Which of 12 copper-doped crystals that contain platinum has a change in volume per atom of −0.273 %, to within 0.060 %? To answer this, the change in volume per atom is calculated for individual candidates in turn, using EAM in LAMMPS.

Values of the distance to the site's neighbours from earlier calculations are available for all candidates and are tabulated below.

```
candidate   crystal structure                                                             defect  mean distance to neighbours (Å)
Al2Pt                  I4/mmm  Cu-doped, +1% biaxial strain in the (001) plane, cell of 24 atoms                            2.506
Fe3Pt              Cu3Au type                                         Cu-doped, cell of 32 atoms                            2.551
PtMo3                   Pm-3n                                         Cu-doped, cell of 32 atoms                            2.799
Pt                        fcc                                         Cu-doped, cell of 27 atoms                            2.737
FeNi6Pt                 Fm-3m                                         Cu-doped, cell of 32 atoms                            2.515
AuPt3              Cu3Au type                                         Cu-doped, cell of 32 atoms                            2.741
Ni7Pt                   Fm-3m                                         Cu-doped, cell of 32 atoms                            2.515
FeCo3Ni3Pt              P-4m2                                         Cu-doped, cell of 32 atoms                            2.552
PdPt                     R-3m                                         Cu-doped, cell of 32 atoms                            2.724
Ti2PdPt9               P4/mmm                                         Cu-doped, cell of 24 atoms                            2.756
FeNiPt2                P4/mmm                                         Cu-doped, cell of 32 atoms                            2.631
CoNiPt                   P3m1                                         Cu-doped, cell of 27 atoms                            2.577
```

Earlier results for copper-doped crystals that contain platinum show that those with a larger distance to the site's neighbours mostly have a smaller change in volume per atom. This guides the choice of the next candidate.

The initial candidate is Cu-doped CoNiPt, which gives −1.413 %.

The result lies below the target, so Cu-doped Al2Pt is taken next because of its smaller distance to the site's neighbours of 2.506 Å. It gives −0.283 %.

The search is therefore complete, with this crystal as the result after two runs.